## Searching films with (001) faces for a wanted ionisation energy

The question here is which of 13 films with (001) faces reaches an ionisation energy of 4.5 eV, give or take 0.1 eV. We calculated the ionisation energy one candidate at a time, using PBE in the unnamed code.

Earlier calculations give us the mean nearest-neighbour distance of each candidate, listed in the following table.

| candidate | crystal structure | film | mean nearest-neighbour distance (Å) |
|---|---|---|---|
| HfO2(001) | rutile | 19.4 Å | 2.0296 |
| HfGeO4(001) | I4_1/a | 10.6 Å | 1.8497 |
| PbSe(001) | rock salt | 6.2 Å | 2.8293 |
| MoPbO4(001) | I4_1/a | 6.2 Å | 1.8993 |
| MgO(001) | rock salt | 17.0 Å | 2.1214 |
| LiBr(001) | rock salt | 13.8 Å | 2.6802 |
| SiGeO4(001) | P2_1 | 21.4 Å | 1.6601 |
| KSbSe2(001) | P2/c | 18.8 Å | 2.7615 |
| GeO2(001) | C2/m | 6.4 Å | 1.8259 |
| GaInO3(001) | C2/m | 11.9 Å | 1.9152 |
| ScAl2InO6(001) | P2_1/c | 10.3 Å | 1.8587 |
| Mg3Zn2O5(001) | Immm | 22.7 Å | 2.1039 |
| MgSiO3(001) | C2/m | 5.6 Å | 1.6961 |

Earlier results for films with (001) faces show that those with a larger mean nearest-neighbour distance mostly have a lower ionisation energy. We used this to guide which candidate to try.

The first candidate is HfGeO4(001), and its ionisation energy comes out as 7.5 eV. This is higher than we want, so we went to KSbSe2(001), whose mean nearest-neighbour distance of 2.7615 Å is larger. We get 4.8 eV. The result is too high. PbSe(001), with a mean nearest-neighbour distance of 2.8293 Å, is a candidate with a larger mean nearest-neighbour distance, and it gives 4.5 eV. So this is the crystal we were looking for.